Calculations with LAK in VASP, done for one candidate at a time, are used to find which of 11 crystals that contain nitrogen has a density of 6.50 g/cm³, within 0.10 g/cm³. Known values of mean atomic mass for all candidates:

| candidate | structure | mean atomic mass (u) |
|---|---|---|
| Al2InN3 | P3m1 | 35.1 |
| Zn6WTeN8 | Pm | 51.0 |
| ScAlN2 | P3m1 | 25.0 |
| ScIn2N3 | Immm | 52.8 |
| AlN | wurtzite | 20.5 |
| ScInN2 | P-4m2 | 46.9 |
| NaGeNO | R3m | 31.4 |
| ScAlN2 | P-6m2 | 25.0 |
| BaBe2N2 | I4/mcm | 36.7 |
| InAlN2 | Pmn2_1 | 42.5 |
| TaNbN2 | P-6m2 | 75.5 |

Guiding the choice is a trend seen in earlier results for crystals that contain nitrogen: a higher mean atomic mass mostly goes with a higher density.

The first candidate is ScAlN2 (P3m1), with a density of 3.28 g/cm³.

The next candidate, ScInN2, has a higher mean atomic mass (46.9 u), as the last result was too low. It gives 5.02 g/cm³.

With the value below the target, Zn6WTeN8 is tried next for its higher mean atomic mass of 51.0 u. The result is 6.56 g/cm³.

With this crystal found, the search is complete after three runs.